We search 13 films with (10-10) faces for a surface energy of 2.0 J/m², allowing 0.1 J/m². One candidate at a time is calculated with PET-OMat-S in UPET.

The mean nearest-neighbour distance of every candidate is already known from earlier calculations. The table lists these values.

\begin{tabular}{lrrr}
\hline
candidate & crystal structure & film & mean nearest-neighbour distance (Å) \\
\hline
TiAgGe(10-10) & P-62m & 17.5 Å & 2.624 \\
CaLiAs(10-10) & P-62m & 18.6 Å & 2.799 \\
MnInCu4(10-10) & P6\_3mc & 8.4 Å & 2.549 \\
Li6ZnAg(10-10) & R-3m & 3.9 Å & 2.668 \\
TiTaAlC(10-10) & P-3m1 & 10.7 Å & 2.283 \\
CdS(10-10) & wurtzite & 10.9 Å & 2.511 \\
TiNbAl2Ru4(10-10) & R-3m & 5.0 Å & 2.495 \\
CoNi(10-10) & R-3m & 4.2 Å & 2.359 \\
Ni(10-10) & hcp & 17.2 Å & 2.450 \\
Al2Cu(10-10) & P-3m1 & 7.4 Å & 2.495 \\
InAg3(10-10) & P-3m1 & 5.2 Å & 2.854 \\
Zr2AlN(10-10) & P6\_3/mmc & 14.1 Å & 2.405 \\
TiCrS2(10-10) & P-3m1 & 8.8 Å & 2.409 \\
\hline
\end{tabular}

Among films with (10-10) faces, a larger mean nearest-neighbour distance mostly goes with a lower surface energy, as earlier results show. The search uses this to pick candidates. Starting with TiTaAlC(10-10), the surface energy comes out as 2.7 J/m². The result is too high. With a larger mean nearest-neighbour distance of 2.409 Å, TiCrS2(10-10) is next and gives 0.6 J/m². A straight line through the last two points reaches the target at a mean nearest-neighbour distance near 2.325 Å. Closest among the rest is CoNi(10-10), with 2.359 Å, giving 2.4 J/m². A straight line through the last two results puts the target at a mean nearest-neighbour distance of about 2.370 Å. Of the remaining candidates, Zr2AlN(10-10) comes nearest, at 2.405 Å, and gives 2.0 J/m². Its value matches the target of 2.0 J/m² within the tolerance, so this is the crystal we were looking for.